Among 12 crystals of four elements, I looked for an effective electron mass of 0.64 mₑ to within 0.02 mₑ, calculating one candidate at a time with r2SCAN in VASP. Earlier calculations already give the band gap of each candidate, and I have collected them in the table below.

| candidate | band gap (eV) |
|---|---|
| Cd2Si2Sb3As (C2) | 0.543 |
| AlB3P2N2 (Imm2) | 1.199 |
| Cd2Sn2AsP3 (C2) | 0.559 |
| NbPb2BiO6 (Pmm2) | 1.735 |
| La2ZrS2N2 (P-6m2) | 0.638 |
| SrCaSn2O6 (Imm2) | 2.780 |
| NaLi3Ta4O12 (R32) | 3.618 |
| Al3Ga3SbAs5 (Cm) | 0.920 |
| Sc3Al3B2N8 (Pm) | 2.400 |
| Sc3AlGaN5 (Cm) | 1.223 |
| La2TaNbO8 (C2) | 4.206 |
| CsPbBrCl2 (P4/mmm) | 2.142 |

In earlier results for crystals of four elements, a larger band gap is mostly paired with a larger effective electron mass. I used that pattern to decide which candidate to try.

The search opens with Cd2Sn2AsP3, whose effective electron mass turns out to be 0.05 mₑ. The result is below the target, so I picked NbPb2BiO6, whose band gap is larger at 1.735 eV. It gives 0.57 mₑ. A linear estimate points to a band gap of roughly 1.893 eV. Among the remaining crystals, CsPbBrCl2 is closest at 2.142 eV, and its result is 0.23 mₑ. Against the rule of thumb, the result for CsPbBrCl2 drifted away from the target. The band gap alone does not decide, and I went on. Since the value is too low, I chose SrCaSn2O6, with a band gap of 2.780 eV, which is larger. The result is 0.36 mₑ. A straight line through the last two results puts the target at a band gap of about 4.154 eV. Of the remaining candidates, La2TaNbO8 comes nearest (4.206 eV), and it gives 2.83 mₑ. The value is too high, so the next candidate has a smaller band gap: NaLi3Ta4O12, at 3.618 eV, giving 0.64 mₑ. That meets the target of 0.64 mₑ, so this crystal is the one.